Dependence of the mean nearest-neighbour distance of TaNbWMoN4 (Pmm2) on shear strain between [100] and [010]

Target: a mean nearest-neighbour distance of 2.159 Å ± 0.002 Å for TaNbWMoN4 (Pmm2). Parameter varied: shear strain between [100] and [010]. Method: r2SCAN, GPAW. No setting other than 0, +1.5, +3 and +4.5 % can be used in the runs.

Starting at 0 %, the calculation yields 2.189 Å. The first run used an end setting of the range and its result was too high, so only settings on one side remain. The next is +1.5 %, which gives 2.180 Å.

The last two runs, joined by a straight line, place the target at about +5.0 %. At +4.5 %, the nearest setting available, the result is 2.159 Å. The result agrees with the target of 2.159 Å to within the tolerance, so the search is complete after three runs.